Finding a crystal with a wanted maximum zone-centre phonon frequency without LO shift among crystals that contain zinc

Sought: a crystal among 13 crystals that contain zinc with a maximum zone-centre phonon frequency without LO shift of 280 cm⁻¹, to within 20 cm⁻¹. Calculations use MACE-MPA-0+D3(BJ) in MACE 0.3.16, one candidate after another.

Each candidate comes with a known mean atomic mass:

| candidate | structure | mean atomic mass (u) |
|---|---|---|
| Mg2ZnCdO4 | P3m1 | 36.3 |
| MgZn2CdTe4 | Pm | 97.2 |
| ScZn2Al3O8 | Cm | 27.5 |
| ZnSiO3 | R3m | 28.3 |
| La2ZnO4 | I4/mmm | 58.2 |
| ZnPb2Te2S | P3m1 | 127.8 |
| Zn2CdTe3 | Cmc2_1 | 104.3 |
| ZnBeHgTe3 | Cm | 109.6 |
| MgZn5O6 | R3 | 37.3 |
| Mg3Zn2Be3S8 | C2/m | 30.4 |
| ZnCdTeSe | R3m | 96.1 |
| MgZnCd2Te4 | Cm | 103.1 |
| MgZnPbS3 | Imm2 | 65.5 |

Among crystals that contain zinc, a higher mean atomic mass mostly goes with a lower maximum zone-centre phonon frequency without LO shift, according to earlier results. The choice of candidate follows this. Calculated first, Mg2ZnCdO4 gives a maximum zone-centre phonon frequency without LO shift of 595 cm⁻¹. The result is too high. Next is ZnCdTeSe, whose mean atomic mass is higher at 96.1 u, and it gives 177 cm⁻¹. That is too low, so a crystal with a lower mean atomic mass comes next: MgZnPbS3, with 65.5 u. It gives 279 cm⁻¹. It is therefore the crystal that was sought, and no further candidates need checking.